The aim is the pressure at which CoCuAu2 (C2/m) has a lattice parameter c of 5.01 Å, to within 0.01 Å. Calculations use CHGNet 0.3.0 in the chgnet package. Runs are restricted to 0, 3, 6 and 12 GPa, and the search is confined to these settings.

Starting at 0 GPa, the result is 5.06 Å. It is known that pressure usually shortens the lattice parameters. Because the current value is too high, the next run used 3 GPa and obtained 5.01 Å. That result is within the tolerance, and the search stops after two runs.